Strain along [100] under uniaxial stress required for a given mean nearest-neighbour distance of SiGe3 (P-4m2)

The aim is to find the strain along [100] under uniaxial stress at which SiGe3 (P-4m2) has a mean nearest-neighbour distance of 2.4813 Å, within 0.0003 Å. The mean nearest-neighbour distance is calculated with GFN1-xTB in tblite 0.8.0. Only the settings -1.5, -0.75, 0, +0.75 and +1.5 % are accessible to the calculations.

The search starts at -1.5 %, which gives 2.4714 Å. The current value is too low. Since stretching a crystal usually moves its atoms apart, the next run moves to 0 %, which gives 2.4802 Å. The last step moved the value in the right direction but not far enough. The next run goes further, to +0.75 %, and gives 2.4811 Å. This is within the tolerance of the target, and the search stops after three runs.